We have 12 films that contain tin. We want one whose surface energy is 0.34 J/m², give or take 0.03 J/m². Candidates are calculated one by one with PBE in the unnamed plane-wave code.

Below is the mean nearest-neighbour distance for each candidate. These values come from earlier calculations.

| candidate | crystal structure | film | mean nearest-neighbour distance (Å) |
|---|---|---|---|
| GeSn2Te2Se(11-20) | P3m1 | 4.3 Å | 2.791 |
| Si2Ge3Sn6Pb(100) | C2 | 6.6 Å | 2.709 |
| CuAuSn8(010) | C222 | 18.3 Å | 2.796 |
| TaSi2SnC2(11-20) | P3m1 | 9.3 Å | 2.038 |
| SnSeS(110) | Imma | 8.1 Å | 2.586 |
| GeSnTeSe(11-20) | R3m | 14.9 Å | 2.743 |
| SnO2(0001) | P3_121 | 8.5 Å | 1.973 |
| Na6ZnSn2(010) | C2/m | 11.0 Å | 2.960 |
| ZnSnO3(001) | C2/m | 22.9 Å | 1.993 |
| Si3Sn2Pb3(11-20) | P3m1 | 6.6 Å | 2.692 |
| CdSnTe3(11-20) | R3m | 4.4 Å | 2.861 |
| GeSn4C3(11-20) | R3m | 7.5 Å | 2.227 |

Earlier results for films that contain tin show a pattern. Those with a larger mean nearest-neighbour distance mostly have a lower surface energy. This guides our choice.

We begin with SnO2(0001). It gives 0.39 J/m². This is above the target. Next comes TaSi2SnC2(11-20), whose mean nearest-neighbour distance is larger: 2.038 Å. It gives 1.41 J/m². This goes the wrong way. TaSi2SnC2(11-20) breaks the rule of thumb, which shows that the mean nearest-neighbour distance alone does not decide. The search continues. A larger mean nearest-neighbour distance should bring the value down. So we try Na6ZnSn2(010), at 2.960 Å. The result is 0.35 J/m². That matches 0.34 J/m². The search ends after three runs.